Target: a minimum direct gap of 1.9 eV, within 0.2 eV, among 15 crystals that contain tin. Candidates are calculated sequentially with HSEsol in VASP 6.6.1. Structural relaxation was carried out separately, using r2SCAN, before the properties were calculated.

The table below gives the known mean atomic mass of every candidate.

| candidate | mean atomic mass (u) |
|---|---|
| Si5Sn (P3m1) | 43 |
| MgSnPbS3 (P3m1) | 74 |
| CdCu2SnTe4 (I-42m) | 109 |
| Cs2SnI6 (Fm-3m) | 127 |
| ZnAl2SnN4 (Pm) | 37 |
| Si5Sn3 (Cmm2) | 62 |
| Si12Ge3Sn (R3m) | 42 |
| Cu2ZnSnSe4 (I-4) | 78 |
| Sr2ZrSnO6 (Fm-3m) | 48 |
| Sr2TiSnO6 (I4/m) | 44 |
| Mg2GeSnO6 (R3) | 34 |
| SiGe2Sn (P-4m2) | 73 |
| GeSnO4 (Cmmm) | 43 |
| K2SnCl6 (P2_1/c) | 46 |
| BaTi2SnO6 (Amm2) | 45 |

The choice of candidate is guided by earlier results for crystals that contain tin: in these, the mean atomic mass and minimum direct gap mostly move in opposite directions, so a higher mean atomic mass points to a smaller minimum direct gap.

The calculation for CdCu2SnTe4, the first candidate, yields a minimum direct gap of 0.6 eV. The result lies below the target. We therefore move to a lower mean atomic mass and try Cu2ZnSnSe4 (78 u), which gives 0.7 eV. Too low. The next choice is Si5Sn3, whose mean atomic mass of 62 u is lower, and it yields 0.2 eV. Against the rule of thumb, Si5Sn3 takes the value further from the target. Clearly the mean atomic mass is not all that matters, and the search goes on. As the value falls short of the target, a crystal with a lower mean atomic mass is chosen next. This is ZnAl2SnN4, at 37 u, and the result is 2.0 eV. The value is close enough to 1.9 eV, so this is the crystal required.